The goal is a crystal with an effective electron mass of 0.78 mₑ, within 0.04 mₑ, from among 11 crystals of three elements. Each candidate is computed separately using r2SCAN+rVV10 in the unnamed code.

The band gap of each candidate is known from earlier calculations and is listed below.

```json
[
  {"candidate": "Zn3Sn5O8", "structure": "P4mm", "band gap (eV)": 1.3},
  {"candidate": "GeSnS3", "structure": "P2_1/c", "band gap (eV)": 1.6},
  {"candidate": "ScIn3C3", "structure": "P6_3/mmc", "band gap (eV)": 0.6},
  {"candidate": "ZnCd2O3", "structure": "Cmc2_1", "band gap (eV)": 0.3},
  {"candidate": "MgSn3O4", "structure": "Amm2", "band gap (eV)": 1.1},
  {"candidate": "ZrSi3S8", "structure": "P-3m1", "band gap (eV)": 0.5},
  {"candidate": "ScGa3C3", "structure": "P6_3/mmc", "band gap (eV)": 0.6},
  {"candidate": "ThPbBr6", "structure": "P-31c", "band gap (eV)": 3.5},
  {"candidate": "InPO4", "structure": "I4_1/amd", "band gap (eV)": 4.0},
  {"candidate": "ZnSn3O4", "structure": "Amm2", "band gap (eV)": 0.9},
  {"candidate": "Mg3Sn5O8", "structure": "P4mm", "band gap (eV)": 1.3}
]
```

In earlier results for crystals of three elements, the band gap and the effective electron mass mostly rise together: a larger band gap comes with a larger effective electron mass. The search uses this.

For the first candidate, MgSn3O4, the calculated effective electron mass is 0.31 mₑ. The result falls short of the target. The next candidate should have a larger band gap, and ThPbBr6, at 3.5 eV, is chosen. It yields 1.25 mₑ. To bring the value down, a candidate with a smaller band gap is taken: GeSnS3, at 1.6 eV. The result is 1.05 mₑ. Since the value is too high, the search moves to a smaller band gap. Zn3Sn5O8, with 1.3 eV, gives 0.80 mₑ. This crystal is the one sought, and the search ends.